Using PET-OMAD-S in UPET, I searched for the pressure at which BaZr2PbO6 (Amm2) has a volume per atom of 13.558 Å³, with a tolerance of 0.050 Å³. Only a fixed set of settings was available for the calculations, namely 0, 3, 6, 9 and 12 GPa, so the answer has to be one of these.

Starting at 0 GPa gives a value of 14.552 Å³. It is known that pressure lowers the volume per atom. As the result up to this point was too high, this pointed towards 3 GPa, which gave 14.252 Å³.

A linear estimate based on the last two runs gives about 9.9 GPa. The nearest available setting is 9 GPa, and there the result is 13.749 Å³. The last two runs, joined by a straight line, point to about 11.3 GPa. At 12 GPa, the closest setting to that, the value is 13.531 Å³. The result is within the tolerance of the target, so the search finished after four runs.